The question addressed here is at which pressure the product of resistivity and mean free path of HfB2 (P6/mmm) reaches 21.40 ×10⁻¹⁶ Ω m², within 0.02 ×10⁻¹⁶ Ω m². It is answered by r2SCAN calculations in the unnamed code. Within the present scheme, calculations are possible exclusively at 0, 2.5, 5, 7.5 and 10 GPa.

The initial run is made at 0 GPa and yields 21.73 ×10⁻¹⁶ Ω m². The search began at an extreme of the available settings. The value obtained there was too high, which leaves only settings on one side. Of these, 5 GPa is taken next and gives 21.50 ×10⁻¹⁶ Ω m². A linear estimate from the last two runs gives about 7.2 GPa. Since 7.5 GPa is the nearest available setting, it is used next, yielding 21.39 ×10⁻¹⁶ Ω m². The result is within the tolerance, so the search is complete after three runs.